# Finding the strain along [1-100] under uniaxial stress at which InSe (P6_3/mmc) has a desired band gap

To establish the strain along [1-100] under uniaxial stress at which the band gap of InSe (P6_3/mmc) equaled 0.733 eV to within 0.010 eV, a series of r2SCAN+D3(BJ) calculations was run in the unnamed code. Only the settings -1, 0, +1 and +2 % were available for the calculations.

A first calculation was performed at 0 % and yielded 0.875 eV.

With the value above the target and only one run available, the direction was unknown. A second run at −1 % gave 0.940 eV.

A linear estimate based on the last two runs gave about +2.2 %, and the next calculation was made at the nearest setting, +2 %. It gave 0.729 eV.

This value fell within the tolerance, so the search was concluded after three runs.

The runs described above were made in the order shown below.

\begin{tabular}{lr}
\hline
strain (\%) & band gap (eV) \\
\hline
0 & 0.875 \\
-1 & 0.940 \\
2 & 0.729 \\
\hline
\end{tabular}